# The defect formation energy of point defects in crystals that contain antimony and the search for a wanted value

The aim of this search is to find which of 15 point defects in crystals that contain antimony has a defect formation energy of 0.480 eV, within 0.100 eV. The defect formation energy is calculated with MACE-MPA-0+D3(BJ) in MACE 0.3.16 for one candidate at a time. Earlier calculations provide the maximum shift of a host atom of each candidate, and the table below summarises them.

<table>
<tr><th>candidate</th><th>crystal structure</th><th>defect</th><th>max. shift of a host atom (Å)</th></tr>
<tr><td>Sb2SeSI2</td><td>Pmn2_1</td><td>Sb vacancy (5-fold site), cell of 23 atoms</td><td>2.2</td></tr>
<tr><td>InSb</td><td>zinc blende</td><td>Sb vacancy, cell of 31 atoms</td><td>0.7</td></tr>
<tr><td>Sb2TeSe</td><td>P3m1</td><td>Sb vacancy (site 1 of 6), cell of 35 atoms</td><td>0.2</td></tr>
<tr><td>AlGa3Sb4</td><td>Amm2</td><td>Al vacancy, cell of 31 atoms</td><td>0.3</td></tr>
<tr><td>BiSb3Te6</td><td>Pm</td><td>Sb-on-Te antisite (site 4 of 6), cell of 30 atoms</td><td>0.1</td></tr>
<tr><td>Al4SbAs2P</td><td>Pmm2</td><td>Sb vacancy, cell of 31 atoms</td><td>0.7</td></tr>
<tr><td>Al2InSb3</td><td>P3m1</td><td>Al vacancy (site 2 of 2), cell of 23 atoms</td><td>0.3</td></tr>
<tr><td>Li2Sb2Se3S</td><td>Cm</td><td>N interstitial, cell of 33 atoms</td><td>0.8</td></tr>
<tr><td>SnSb2Te2S2</td><td>–</td><td>S-on-Te antisite (next to 3 Sb), sheet, cell of 28 atoms</td><td>0.1</td></tr>
<tr><td>Al5InSb6</td><td>C222</td><td>H interstitial, cell of 25 atoms</td><td>0.6</td></tr>
<tr><td>In2SbAs</td><td>P3m1</td><td>Sb-on-As antisite, cell of 36 atoms</td><td>0.2</td></tr>
<tr><td>InSbTe2Se</td><td>R3m</td><td>Te-on-Se antisite (3-fold site), cell of 30 atoms</td><td>0.1</td></tr>
<tr><td>InBi4SbTe9</td><td>P1</td><td>Te vacancy (site 4 of 9), cell of 29 atoms</td><td>0.2</td></tr>
<tr><td>Al4SbAs3</td><td>P3m1</td><td>As vacancy (site 3 of 3), cell of 31 atoms</td><td>1.5</td></tr>
<tr><td>Li2NbSbO6</td><td>R3</td><td>Nb vacancy, cell of 39 atoms</td><td>0.2</td></tr>
</table>

For point defects in crystals that contain antimony, it is known from earlier results that the maximum shift of a host atom and the defect formation energy mostly rise together: those with a larger maximum shift of a host atom tend to have a higher defect formation energy. This served as a guide in choosing.

The search begins with the Al vacancy in Al2InSb3, for which the calculation gives 1.466 eV.

As this is above the target, the next candidate is the Sb vacancy in Sb2TeSe, whose maximum shift of a host atom of 0.2 Å is smaller. Its calculation yields 0.818 eV.

This is too high, so a crystal with a smaller maximum shift of a host atom is tried next: the Sb-on-Te antisite in BiSb3Te6, whose maximum shift of a host atom is 0.1 Å. It gives 0.511 eV.

This meets the target: the Sb-on-Te antisite in BiSb3Te6 has a value of 0.511 eV, close enough to 0.480 eV, found after three runs.